We want to find the pressure at which MgH2O2 (P-3m1) has a density of 2.589 g/cm³, to within 0.010 g/cm³, using r2SCAN+D3(BJ) in GPAW. The calculations can only be carried out at 0, 1.5, 3 and 6 GPa, so the answer has to come from among these settings.

At 0 GPa, the first calculation yields 2.474 g/cm³. Our current value is too low. Physics points the way here: pressure raises the density. Following that, we moved to 3 GPa and obtained 2.590 g/cm³. The result is within the tolerance, which completes the search after two runs.